Target: a band gap of 5.51 eV for ZrO2 (P2_1/c), within 0.01 eV. The biaxial strain in the (001) plane is varied in HSE06@PBE runs with GPAW. All crystal structures had been relaxed with another method, PBE, before these runs. Runs are possible only at 0, +0.75, +1.5 and +2.25 %.

The first run, at 0 %, gives 5.60 eV.

Because the first run already sits at the end of the available range and its result is too high, the search continues on the one remaining side with +1.5 %, which yields 5.51 eV.

That is close enough to the target of 5.51 eV, and the search stops after two runs.